Using PBE in ABINIT, I searched for the biaxial strain in the (100) plane at which NbInPb2O6 (Amm2) has a minimum direct gap of 2.857 eV, with a tolerance of 0.009 eV. The calculations were limited to the settings -2, -1, 0, +1 and +2 %. Any answer therefore refers to one of these values rather than to a point in between.

At 0 %, the first calculation gives 2.801 eV. Since this is too low and a single run gives no direction, a second run followed at +1 %, giving 2.758 eV. A straight line through the last two runs reaches the target at about −1.3 %. The nearest available setting is −1 %, which gives 2.851 eV. This is within the tolerance, so the search ended here.